# Screening crystals that contain cadmium for a target Young's modulus

The question is which of 11 crystals that contain cadmium reaches a Young's modulus of 96.11 GPa within 4.00 GPa. Calculations with vdW-DF-C09 in SIESTA 5.4.2 address one candidate at a time. The formation energy of each candidate is known from earlier calculations:

```
candidate             formation energy (eV/atom)
CdMoSiO6 (P312)                            −2.25
CdSb2 (Pna2_1)                              0.16
HfCdMoO6 (P312)                            −2.55
Cd2Si (antifluorite)                        0.23
CdSe (zinc blende)                         −0.53
CdAg (CsCl type)                           −0.09
CdAg2S2 (P-3m1)                            −0.36
CsKCdSe2 (P-4m2)                           −0.76
CdPbSeS (R3m)                              −0.61
MgCdH4O4 (C2/m)                            −1.53
Ca4ZnCdN4 (Cmmm)                           −1.00
```

Guide for the choice: in earlier results on crystals that contain cadmium, those with a higher formation energy mostly had a lower Young's modulus.

The first candidate is CdSe, with a Young's modulus of 36.69 GPa.

The value is too low. MgCdH4O4, with a lower formation energy of −1.53 eV/atom, comes next and gives 94.51 GPa.

This meets the target. Result: MgCdH4O4, 94.51 GPa, after two runs.